We sought, among 14 crystals of space group P-4m2, a crystal with an elastic constant C13 of 44 GPa, within 2 GPa. The elastic constant C13 was calculated for one candidate at a time with PBEsol in VASP.

Each candidate's mean nearest-neighbour distance is already known from earlier calculations, and the values are tabulated as follows.

```
candidate   mean nearest-neighbour distance (Å)
ScAlN2                                    1.967
In4Sb3N                                   2.606
Ga3CuP2Te2                                2.434
Cd4TeSeS2                                 2.590
Sr2CdSe2F2                                2.549
In3AgP2Te2                                2.628
Pd2NCl                                    2.112
AlBP2                                     2.111
Si11Sn                                    2.378
Hg2SeS                                    2.585
Al3CuP2Se2                                2.373
Cd2SeS                                    2.561
Zn2SeS                                    2.361
Cd4TeS3                                   2.571
```

Earlier results for crystals of space group P-4m2 show that those with a larger mean nearest-neighbour distance mostly have a lower elastic constant C13, and this trend was used to guide the choice of candidates. For Hg2SeS, taken first, the result is 50 GPa. As the result exceeds the target, we turned to In3AgP2Te2, whose mean nearest-neighbour distance is larger (2.628 Å). The calculated value is 45 GPa. This crystal is therefore the one sought, and the search ends here.